A target maximum zone-centre phonon frequency without LO shift among crystals of space group R-3m

We screen 14 crystals of space group R-3m for a maximum zone-centre phonon frequency without LO shift of 181.0 cm⁻¹, with a tolerance of 20.0 cm⁻¹. Each calculation uses PET-OMat-S in UPET 0.3.1 and treats a single candidate. Earlier calculations give the bulk modulus of each candidate, as listed below.

| candidate | bulk modulus (GPa) |
|---|---|
| EuPbTe2 | 36 |
| TaNbCo4 | 210 |
| Co2Ni3O5 | 178 |
| TaB2 | 265 |
| GaFe6Si | 164 |
| Co3Ir2Si10 | 150 |
| Li2GaNi3 | 96 |
| Co2Ni2Ru | 192 |
| Hf4VN5 | 245 |
| Zr2Hf2VN5 | 238 |
| NaAgCl2 | 32 |
| CoPdSe2 | 85 |
| Zr5Al2C3 | 130 |
| HfTi2V2N5 | 247 |

Among crystals of space group R-3m, those with a higher bulk modulus mostly have a higher maximum zone-centre phonon frequency without LO shift, according to earlier results. The search uses this trend. We compute Zr5Al2C3 first and obtain 590.1 cm⁻¹. The result is too high. We therefore pick a crystal with a lower bulk modulus: NaAgCl2, at 32 GPa. It gives 181.1 cm⁻¹. It matches 181.0 cm⁻¹ within the tolerance. The search ends after two runs.